# A step-by-step screen of crystals of the NiAs type that contain tellurium for a wanted formation energy

The task is to pick out, from 8 crystals of the NiAs type that contain tellurium, one that has a formation energy of -0.2633 eV/atom within 0.0400 eV/atom. We calculate the formation energy for a single candidate at a time with MACE-MPA-0, run in MACE.

For each candidate we also know the mean nearest-neighbour distance from previous calculations. These values are collected in the following table.

```
candidate  mean nearest-neighbour distance (Å)
MnTe                                     2.887
NiTe                                     2.677
CoTe                                     2.625
FeTe                                     2.600
PdTe                                     2.837
ScTe                                     2.948
YTe                                      3.109
ZrTe                                     2.915
```

Earlier results for crystals of the NiAs type that contain tellurium show that those with a larger mean nearest-neighbour distance mostly have a lower formation energy, and we can use this to guide our choice. To get started, we calculate YTe and obtain -1.3722 eV/atom. That falls short of the target, so we move to a smaller mean nearest-neighbour distance and calculate CoTe (2.625 Å). The result is -0.0827 eV/atom. Estimate by straight line: mean nearest-neighbour distance ≈ 2.693 Å. Next NiTe (2.677 Å): -0.2040 eV/atom. Since the result is too high, the next candidate should have a larger mean nearest-neighbour distance. PdTe, at 2.837 Å, gives -0.3760 eV/atom. At this point the search has come to an end without a match. Judging from the results so far and the rule that guided the search, the crystal we are looking for should have a mean nearest-neighbour distance between 2.677 Å and 2.837 Å. However, none of the candidates we have not yet tried falls in that range, so there is nothing left to test. The closest result we obtained was that of NiTe, at -0.2040 eV/atom, after four runs in total.